**Screening silicon-doped crystals that contain antimony for a particular substitution energy**

One at a time, 12 silicon-doped crystals that contain antimony are examined with MACE-MPA-0+D3(BJ) in MACE to find a crystal whose substitution energy comes to 0.89 eV, within 0.04 eV. The following table gives the change in volume per atom for every candidate, taken from earlier calculations.

| candidate | crystal structure | defect | change in volume (%) |
|---|---|---|---|
| Ga4Sb2AsP | Pm | Si-doped, cell of 32 atoms | 0.21 |
| InAlSb2 | P-4m2 | Si-doped, −2.25% biaxial strain in the (001) plane, cell of 32 atoms | -0.20 |
| InSb | zinc blende | Si-doped, cell of 32 atoms | -1.43 |
| Sb3AsTe2Se3S | Cm | Si-doped, cell of 30 atoms | -1.93 |
| Al3SbAs2 | P3m1 | Si-doped, cell of 24 atoms | -1.65 |
| SbPO4 | P2_1/m | Si-doped, cell of 24 atoms | -1.99 |
| Al3Ga3Sb4As2 | Cm | Si-doped, cell of 24 atoms | -2.13 |
| Ga4SbAsP2 | P3m1 | Si-doped, cell of 32 atoms | -2.09 |
| Al4GaSb2As3 | Imm2 | Si-doped, cell of 30 atoms | -0.78 |
| CuSbS2 | Pnma | Si-doped, cell of 32 atoms | 0.17 |
| Sb2AsS2 | C2/m | Si-doped, cell of 30 atoms | -0.36 |
| AlGaBiSb | R3m | Si-doped, cell of 28 atoms | -2.05 |

Earlier results for silicon-doped crystals that contain antimony show that those with a larger change in volume per atom mostly also have a higher substitution energy, and this guides the choice among the candidates.

For Si-doped Ga4Sb2AsP, the first crystal examined, the result is 0.99 eV. With the value above the target, Si-doped CuSbS2 is chosen for its smaller change in volume per atom of 0.17 %. Its result is 1.77 eV. The outcome for Si-doped CuSbS2 runs against the rule of thumb and takes the value away from the target. Other factors besides the change in volume per atom must play a part, and the search continues. Since the value is too high, the next candidate should have a smaller change in volume per atom. Si-doped Al3SbAs2, with -1.65 %, gives 0.72 eV. A linear estimate from the last two results gives a change in volume per atom of about -1.36 %. Si-doped InSb is nearest among those left. Its change in volume per atom is -1.43 %, and it gives 0.87 eV. With this value close to 0.89 eV, the search has found its crystal after four runs.